Target: a band gap of 0.62 eV, within 0.01 eV, for Ca2ZnN2 (I4/mmm). Setting varied: biaxial strain in the (001) plane. Method: PBEsol in VASP. The accessible settings are limited to -0.8, 0, +0.8 and +1.6 %.

A first calculation at 0 % returns 0.66 eV.

This is too high, and a single run does not show which way to go. A second run at -0.8 % gives 0.62 eV. The value falls within the tolerance, and no further runs are needed.